### Finding the pressure for a target volume per atom in CoGe2 (Cmce)

This run series determines the pressure at which the volume per atom of CoGe2 (Cmce) reaches 13.3 Å³, within 0.1 Å³. Each run is a PET-OMAD-S calculation in UPET 0.3.1. Calculations are restricted to the settings 0, 2, 4 and 8 GPa.

The search starts at 0 GPa. The result is 14.0 Å³.
The value so far is too high. Since pressure lowers the volume per atom, the next setting is taken from the side this points to. That setting is 4 GPa. It gives 13.6 Å³.
The linear estimate through the two latest points is 7.0 GPa. Rounded to an available setting, this is 8 GPa. The calculation there gives 13.3 Å³.
This value lies within the tolerance. The search is complete after three runs.